Which of these 9 crystals of space group P-3m1 reaches a maximum zone-centre phonon frequency without LO shift of 135.7 cm⁻¹ (within 20.0 cm⁻¹)? We check one candidate after another with PET-OMat-S calculations in UPET 0.3.1. The table below gives the mean atomic mass of each candidate, which is known beforehand.

```json
[
  {"candidate": "MnTl2CoI6", "mean atomic mass (u)": 128},
  {"candidate": "ZrSi2N3", "mean atomic mass (u)": 32},
  {"candidate": "Sc5FeN6", "mean atomic mass (u)": 30},
  {"candidate": "Zr2Nb4C3", "mean atomic mass (u)": 66},
  {"candidate": "ZrTi2WN4", "mean atomic mass (u)": 53},
  {"candidate": "NiAgSb2", "mean atomic mass (u)": 103},
  {"candidate": "YTaBe2Si2", "mean atomic mass (u)": 57},
  {"candidate": "Sn3Te2Se", "mean atomic mass (u)": 115},
  {"candidate": "Ni3RuSi2", "mean atomic mass (u)": 56}
]
```

For crystals of space group P-3m1, earlier results suggest that the mean atomic mass and the maximum zone-centre phonon frequency without LO shift tend to move in opposite directions: a higher mean atomic mass mostly means a lower maximum zone-centre phonon frequency without LO shift. That guides which candidate to try.

The first candidate is YTaBe2Si2, and its maximum zone-centre phonon frequency without LO shift comes out as 648.0 cm⁻¹. The result is above the target, so we move to a higher mean atomic mass and try MnTl2CoI6, at 128 u. It gives 149.6 cm⁻¹. This crystal meets the target of 135.7 cm⁻¹ within the tolerance, and the search ends.